A target minimum direct gap among crystals of four elements

The task is to find a crystal with a minimum direct gap of 0.80 eV, within 0.10 eV, among 11 crystals of four elements. Each candidate is calculated separately with MS2 in GPAW. The crystal structures had been relaxed beforehand with a different method, LDA.

We know the mean atomic mass of all candidates beforehand. It is given in the table.

```
candidate,mean atomic mass (u)
Al2GaInSe6 (Cm),71.23
Lu2ScGaSe6 (P-6m2),93.84
YScGaN3 (Imm2),40.93
YScInN3 (Imm2),48.45
Al2GaInS6 (Cm),43.09
BaCuTeF (P4/nmm),86.87
GaInSbAs (P3m1),95.31
KLaHf2O6 (Pmm2),63.10
AlGaSbAs (P3m1),73.35
Al2GaInO6 (Cm),33.45
Cs2SnPbI6 (Pmc2_1),135.31
```

Among crystals of four elements, a higher mean atomic mass has in earlier results mostly gone together with a smaller minimum direct gap. The search draws on this tendency.

Starting with Al2GaInSe6, we obtain 1.85 eV. This is too high, so a crystal with a higher mean atomic mass comes next. It is GaInSbAs, with a mean atomic mass of 95.31 u, and it gives 0.19 eV. The last two results define a straight line. It reaches the target at a mean atomic mass of roughly 86.46 u, so BaCuTeF, at 86.87 u, is next. Its value is 0.84 eV. This value is close enough to the target of 0.80 eV. The search among the crystals ends here.